Goal: find the biaxial strain in the (100) plane at which Ge2TeS (Pm) has an in-plane stress of 0.659 GPa, give or take 0.100 GPa. Method: PBE in CP2K 2026.2. For this check, the available settings are -1.6, -0.8, +0.8 and +1.6 %, so the answer has to come from one of those.

Run 1 at +1.6 % comes out at 1.121 GPa.

The value so far is too high. Since more stretching needs more tensile stress, the next run goes to +0.8 %, which gives 0.601 GPa.

This one is inside the tolerance, and the search ends with two runs.

If one wanted exactly 0.659 GPa, interpolation points to about +0.889 %.